The aim here is to find the biaxial strain in the (0001) plane that gives TiS2 (CdI2 type) a mean nearest-neighbour distance of 2.394 Å within 0.002 Å. All calculations were done with PBE+D3(BJ) in GPAW 26.7.0. Only -2.4, -1.2, 0, +1.2 and +2.4 % can be used as settings.

At 0 %, the first calculation yields 2.410 Å. The value so far is too high. Since stretching a crystal usually moves its atoms apart, I moved to -2.4 %, which gave 2.393 Å.

This falls within the tolerance, which ends the search after two runs. An interpolation between the runs places exactly 2.394 Å at about -2.26 %.